We want the share of Si replaced by Sn at which TiSi3O8 (P3m1) has a density of 1.92 g/cm³, to within 0.03 g/cm³. The runs below use MACE-MPA-0 in MACE 0.3.16. Only the settings 0, 33.3, 66.7 and 100 % can be used here, so any value in between has to be judged from these runs.

At 66.7 %, the result is 2.44 g/cm³.

That is too high, and a single run does not tell us which way to move. A second run at 0 % gives 1.90 g/cm³.

This falls inside the tolerance, so no further runs are needed. In total the search took two runs.